# Biaxial strain in the (001) plane and the density of states near the Fermi level of LuYZrTa (Pmm2)

This section asks one question. What biaxial strain in the (001) plane gives LuYZrTa (Pmm2) a density of states near the Fermi level of 0.998 states/eV per atom, within 0.006 states/eV per atom? Runs with PBEsol in GPAW settle it. The available settings are -2.25, -1.5, -0.75 and 0 %. No others can be used.

A first run at 0 % gives 0.973 states/eV per atom. The search started from an extreme setting. That run gave a value that was too low. All remaining settings therefore lie on one side. The next choice was -0.75 %, which gave 1.001 states/eV per atom. This is within the tolerance, and the search ends. An interpolation between the runs gives about -0.670 % for exactly 0.998 states/eV per atom.